# Selecting from films that contain aluminium by electron affinity

This search covers 10 films that contain aluminium and targets an electron affinity of 4.044 eV within 0.100 eV. The electron affinity is calculated for each candidate in turn, with revPBE in SIESTA 5.4.2. Structural relaxation was done separately, with PBE.

We start from the band gap of the candidates, as found in earlier calculations.

| candidate | crystal structure | film | band gap (eV) |
|---|---|---|---|
| NbAlO4(100) | C2/m | 11.7 Å | 3.24 |
| CaAl2SiPb(11-20) | P3m1 | 4.3 Å | 0.75 |
| Al4GaAs2P3(100) | Imm2 | 5.9 Å | 0.41 |
| Al2GaAs3(100) | I-4m2 | 6.1 Å | 0.36 |
| Al3GaPN3(11-20) | P3m1 | 6.6 Å | 1.30 |
| Al4SbAsP2(11-20) | R3m | 8.1 Å | 0.95 |
| Sc2AlN3(001) | Immm | 9.2 Å | 0.96 |
| Al2O3(0001) | R-3c | 6.6 Å | 5.03 |
| AlGa2Sb2As(11-20) | P3m1 | 4.3 Å | 1.47 |
| ScAlMgO4(11-20) | R3m | 8.2 Å | 3.83 |

In earlier results for films that contain aluminium, candidates with a larger band gap were mostly those with a smaller electron affinity. This informs which one we try next.

We start with Al2GaAs3(100), which gives 4.693 eV. The result is above the target. Next is Al3GaPN3(11-20), with a larger band gap of 1.30 eV, giving 3.508 eV. A linear estimate from the last two points suggests a band gap near 0.87 eV. Of those left, Al4SbAsP2(11-20), at 0.95 eV, comes closest and yields 3.975 eV. The search ends here, since this crystal is the one that matches 4.044 eV.